The density of SiGe (P6_3mc) depends on the biaxial strain in the (0001) plane. Which biaxial strain in the (0001) plane gives 4.06 g/cm³, within 0.02 g/cm³? PBEsol calculations in GPAW are used to find out. Runs are available only at -4.5, -3, -1.5 and 0 %.

The first run is at −1.5 %. It gives 4.00 g/cm³. The value is too low, and stretching a crystal usually lowers its density. So −3 % comes next. It gives 4.10 g/cm³. Neither −3 % nor −1.5 % gives a result within the tolerance, though 4.06 g/cm³ lies between the two. The best available is −3 %, which gives 4.10 g/cm³. Interpolating linearly gives about −2.4 % for the target.